### A target maximum zone-centre phonon frequency without LO shift among crystals of space group I-4m2 that contain phosphorus

Among 8 crystals of space group I-4m2 that contain phosphorus, we seek one with a maximum zone-centre phonon frequency without LO shift of 439.84 cm⁻¹ within 20.00 cm⁻¹. The calculations use PBEsol as implemented in Quantum ESPRESSO 7.5, one candidate at a time.

The following table lists the bulk modulus of every candidate from earlier calculations.

| candidate | bulk modulus (GPa) |
|---|---|
| Al2BAsP2 | 97.5 |
| InB2PN2 | 188.5 |
| AlGa2P3 | 85.7 |
| AlB2PN2 | 216.7 |
| Al2InAs2P | 70.5 |
| Ga2BP3 | 105.3 |
| GaB2PN2 | 213.5 |
| InB2P3 | 120.1 |

Previous results on crystals of space group I-4m2 that contain phosphorus indicate that the maximum zone-centre phonon frequency without LO shift is mostly higher where the bulk modulus is higher. The search relies on this trend.

1. Our first candidate, InB2PN2, yields 863.98 cm⁻¹.
2. The result is too high. We therefore pick a crystal with a lower bulk modulus: Al2InAs2P, at 70.5 GPa. It gives 397.79 cm⁻¹.
3. A straight line through the last two results puts the target at a bulk modulus of about 81.1 GPa. Among the remaining candidates, AlGa2P3 comes nearest, at 85.7 GPa. It gives 445.08 cm⁻¹.

This lies within the tolerance, so this crystal is the one looked for.